Which of the crystals that contain bismuth has the wanted minimum direct gap?

The task is to find, among 14 crystals that contain bismuth, a crystal whose minimum direct gap is 1.959 eV. A deviation of 0.080 eV is allowed. The calculations use PBE in GPAW, one crystal after another.

The table lists the formation energy for each candidate. These values come from earlier calculations.

\begin{tabular}{lr}
\hline
candidate & formation energy (eV/atom) \\
\hline
Bi2SeO2 (I4/mmm) & -0.95 \\
NaTi2BiO6 (P4mm) & -2.41 \\
BaSrMg4Bi4 (P-3m1) & -0.62 \\
La2AlBiO6 (P-6m2) & -2.64 \\
KGe2BiP4 (I-4) & 0.05 \\
Al2BiSb (P-4m2) & -0.06 \\
Ca2Mg4Bi3Sb (Cm) & -0.60 \\
TiWBi2O8 (C2) & -1.99 \\
NaBiO2 (C2/c) & -1.36 \\
KTi2BiO6 (P4/mmm) & -2.36 \\
Tl6BiSbO6 (Cm) & -0.77 \\
LaFe2BiO6 (R3) & -1.78 \\
Tl3BiSe3 (R3m) & -0.35 \\
Ba2TaBiS6 (R-3) & -1.26 \\
\hline
\end{tabular}

Earlier results for crystals that contain bismuth show that those with a higher formation energy mostly have a smaller minimum direct gap. We use this to choose the next candidate.

Start with NaTi2BiO6. Its minimum direct gap is 2.479 eV. The value exceeds the target. Next is LaFe2BiO6, with a higher formation energy, namely -1.78 eV/atom. The calculation gives 0.886 eV. By a linear estimate, the target needs a formation energy of about -2.20 eV/atom. The nearest crystal left is KTi2BiO6, with -2.36 eV/atom. Its value is 2.195 eV. The last two results define a straight line. On it, the target falls at a formation energy of about -2.26 eV/atom. TiWBi2O8 comes closest, with -1.99 eV/atom, and gives 2.151 eV. Summary of the search. Lower bound on the formation energy: -1.99 eV/atom. Upper bound: -1.78 eV/atom. Both bounds follow from the results so far and the search rule. Untried candidates in this range: none. Closest result: TiWBi2O8, with 2.151 eV.